Adjusting the band gap of Si (diamond) by strain along [110] under uniaxial stress

At which strain along [110] under uniaxial stress does Si (diamond) have a band gap of 0.55 eV, within 0.03 eV? Calculations with rSCAN in Quantum ESPRESSO provide the answer. The geometries entering these calculations come from an earlier relaxation with PBEsol. Runs exist for 0, +1.5, +3 and +4.5 % and for no other settings, so the question has to be answered on this grid.

A first calculation at 0 % yields 0.71 eV.

Since the first run, made at the end of the range, gave a value that was too high, every setting that could lower it lies on the same side. We take +3 % next and find 0.39 eV.

From a straight line through the two latest points, the target should lie near +1.5 %. The closest setting available, +1.5 %, yields 0.56 eV.

Since this lies within the tolerance, no further runs are needed. In total the search took three runs.